# Finding a target minimum optical phonon frequency among crystals of space group P-3m1

The question is which of 11 crystals of space group P-3m1 has a minimum optical phonon frequency of 111.7 cm⁻¹, within 3.0 cm⁻¹. The minimum optical phonon frequency is calculated for one candidate at a time with PBEsol in VASP. For reference, volume per atom is listed below for all candidates, taken from calculations made earlier.

```
candidate  volume per atom (Å³)
Al2O3                       9.8
TaNb2C3                    11.0
NiPd                       12.7
BaSr2O3                    18.1
K3Cr2CuO8                  14.3
BaCd2P2                    24.8
ZrPb2O6                    12.1
LiSbTe2                    27.4
Li3LaBi2                   23.6
RbAu3Se2                   28.0
MgPb2S3                    22.9
```

Previous calculations on crystals of space group P-3m1 mostly show a lower minimum optical phonon frequency for those with a larger volume per atom. The search was guided accordingly.

For MgPb2S3, the first candidate, a minimum optical phonon frequency of 49.6 cm⁻¹ is calculated. Since the value is too low, a smaller volume per atom is looked for. Al2O3 (9.8 Å³) is chosen and gives 113.1 cm⁻¹. The search is complete at this point. The crystal sought is this one, found after two runs.